### How the strain along [001] under uniaxial stress changes the mean nearest-neighbour distance of AlInP2 (P-4m2)

In this example we search for a value of the strain along [001] under uniaxial stress. At that value, the mean nearest-neighbour distance of AlInP2 (P-4m2) should be 2.4314 Å, give or take 0.0005 Å. We use r2SCAN in GPAW for every run. Only the following settings can be chosen for a run: 0, +1, +2 and +3 %.

At 0 %, the first calculation yields 2.4272 Å. The current value is too low. Here the physics helps, since stretching a crystal usually moves its atoms apart. The next setting is therefore +2 %. It gives 2.4325 Å. Runs at 0 % and +2 % enclose the target. The next setting, +1 %, sits between them. It yields 2.4298 Å. The settings +1 % and +2 % are neighbours. The target of 2.4314 Å lies between their results. Neither result is within the tolerance, though. The closer one is +2 %, with 2.4325 Å. A straight line between the two results reaches the target at about +1.6 %.

Here are all the runs from this text, one per row, in the order they were made.

| strain (%) | mean nearest-neighbour distance (Å) |
|---|---|
| 0 | 2.4272 |
| 2 | 2.4325 |
| 1 | 2.4298 |